Which of 8 crystals that contain phosphorus has a density of states near the Fermi level of 1.022 states/eV per atom, within 0.008 states/eV per atom? We calculate the density of states near the Fermi level one candidate at a time with PBE in SIESTA. For the structures, we relied on a prior relaxation with LDA. For every candidate, the mean atomic mass is known in advance. Here they are:

| candidate | structure | mean atomic mass (u) |
|---|---|---|
| In4Bi3P | Amm2 | 140 |
| CaFe2AsP | I4mm | 52 |
| CrP | NiAs type | 41 |
| HfMoPC | P3m1 | 79 |
| MnP | Pnma | 43 |
| CoNiP2 | P4/mmm | 45 |
| BaCuP | P6_3/mmc | 77 |
| MnNiP | P-62m | 48 |

For crystals that contain phosphorus, earlier calculations suggest that the mean atomic mass and the density of states near the Fermi level tend to move in opposite directions: a higher mean atomic mass mostly means a lower density of states near the Fermi level. That guides which candidate to try.

1. Our first calculation is for CaFe2AsP and gives 0.434 states/eV per atom.
2. Below the target. MnP has a lower mean atomic mass, 43 u, and gives 1.017 states/eV per atom.

So this is the one, and no further candidates need checking.